## Going through crystals with the cubic perovskite structure that contain oxygen for one with the wanted bulk modulus

Which of these 12 crystals with the cubic perovskite structure that contain oxygen has a bulk modulus of 221.9 GPa, give or take 4.0 GPa? We work through them one by one with PBEsol runs in GPAW.

The table below gives the mean nearest-neighbour distance of each candidate, taken from earlier calculations.

| candidate | mean nearest-neighbour distance (Å) |
|---|---|
| CaTiO3 | 2.08 |
| SiPbO3 | 2.01 |
| SrSiO3 | 1.98 |
| SrGeO3 | 2.06 |
| BaTiO3 | 2.16 |
| KBiO3 | 2.27 |
| BaZrO3 | 2.26 |
| AlInO3 | 2.00 |
| SrTiO3 | 2.11 |
| MgTiO3 | 2.06 |
| TlBiO3 | 2.29 |
| BaTaO3 | 2.21 |

Among crystals with the cubic perovskite structure that contain oxygen, a larger mean nearest-neighbour distance mostly goes with a lower bulk modulus in earlier results. We use that to guide the choice.

1. Starting with KBiO3: 97.6 GPa.
2. Below target. Next is SrSiO3, with a smaller mean nearest-neighbour distance (1.98 Å). Result: 224.6 GPa.

That matches 221.9 GPa within the tolerance, so this is our crystal.